Locating the biaxial strain in the (0001) plane at which Cd3TeSeS (P3m1) attains a given mean nearest-neighbour distance

The biaxial strain in the (0001) plane at which the mean nearest-neighbour distance of Cd3TeSeS (P3m1) attains 2.644 Å, within 0.002 Å, was located by means of SCAN calculations in VASP. Runs are available at -1.5, 0, +1.5 and +3 % and at no other settings.

An initial calculation at 0 % returned 2.624 Å.

It is known that stretching a crystal usually moves its atoms apart. With the current value too low, the search moved to +3 %, where the result was 2.648 Å.

With the target bracketed by the runs at 0 % and +3 %, the next point was taken at +1.5 %, giving 2.637 Å.

No setting met the tolerance. The target of 2.644 Å lies between the results for +1.5 % and +3 %, which are neighbouring settings, but neither result is close enough. The nearer of the two is +3 %, with 2.648 Å, and linear interpolation between them places the target at about +2.5 %.